# A density target and a screen of crystals of four elements

Which of these 10 crystals of four elements has a density of 5.86 g/cm³, give or take 0.10 g/cm³? One candidate at a time, LDA calculations in SIESTA answer that. Each candidate's mean atomic mass is already available and listed here.

```
candidate     structure  mean atomic mass (u)
MgCdGe2O6            R3                    38
Sr2VInO6          Fm-3m                    44
Zn4SnTe4Se         P4mm                    97
In2AgAu11Sn2     I4/mmm                   171
CdPb5Se2S4         Amm2                   120
MgCd4Te2S3         I4mm                    83
Al2B2SbN3            Cm                    30
LiMgAuSn          F-43m                    87
Al3Ga2InN6           Pm                    35
Ti2Mo2CN          I-4m2                    52
```

The choice is guided by a trend seen in earlier results for crystals of four elements: a higher mean atomic mass mostly goes with a higher density.

I began with Al2B2SbN3 and got a density of 3.75 g/cm³. To bring the value up, Sr2VInO6 is next, as its mean atomic mass is higher (44 u). The result is 5.92 g/cm³. With that, the search is over, since this crystal meets the target within tolerance.